Adjustment of the density of states near the Fermi level of PdSe2 (Pa-3) by thickness of a film with (100) faces

The question addressed here is what thickness of a film with (100) faces gives PdSe2 (Pa-3) a density of states near the Fermi level of 0.45 states/eV per atom, within 0.02 states/eV per atom. It is answered by a sequence of PBEsol calculations in VASP 6.6.1. Calculations are available only at the following settings: 6.3, 9.5, 12.6 and 15.8 Å.

A first calculation at 6.3 Å returns 0.26 states/eV per atom. At the extreme setting used first, the value was too low. This leaves only the settings on one side to be tried. The run at 9.5 Å gives 0.41 states/eV per atom.

The change went the right way but fell short of the target. The setting is therefore moved further, to 12.6 Å, where the result is 0.46 states/eV per atom. This is close enough to the target of 0.45 states/eV per atom to satisfy the tolerance. The search therefore ends, having required three runs.

The following table records every run discussed here, in the sequence of execution.

```
thickness (Å)  DOS within 0.2 eV of the Fermi level (states/eV per atom)
6.3                                                                 0.26
9.5                                                                 0.41
12.6                                                                0.46
```